The task is to find which of 11 crystals of space group Pm that contain sulfur comes to an effective electron mass of 0.504 mₑ, allowing 0.020 mₑ. The candidates are calculated with PBE+D3(BJ) in GPAW, one at a time.

Earlier calculations give the minimum direct gap for every candidate, as shown in the following table.

| candidate | minimum direct gap (eV) |
|---|---|
| Sn4Se5S3 | 0.791 |
| ZrHf3Se2S6 | 0.661 |
| Bi2SeS2 | 0.460 |
| Ta2Re2Se3S5 | 1.242 |
| NbReMo2S8 | 0.916 |
| Sb4Se3SI4 | 1.391 |
| Al4Te2SeS | 0.988 |
| GaInSeS | 0.707 |
| Ga8Te2Se5S | 0.586 |
| Ga2In6Se5S3 | 0.563 |
| WMo3Te2Se3S3 | 0.778 |

Earlier results for crystals of space group Pm that contain sulfur show that those with a larger minimum direct gap mostly also have a larger effective electron mass. This was used to guide the choice of candidates. The search starts with Ga8Te2Se5S, which gives 0.128 mₑ. The result lies below the target, so Al4Te2SeS is tried next, as its minimum direct gap is larger (0.988 eV). It gives 0.496 mₑ. This matches the target of 0.504 mₑ within the tolerance, so the search among the crystals ends here.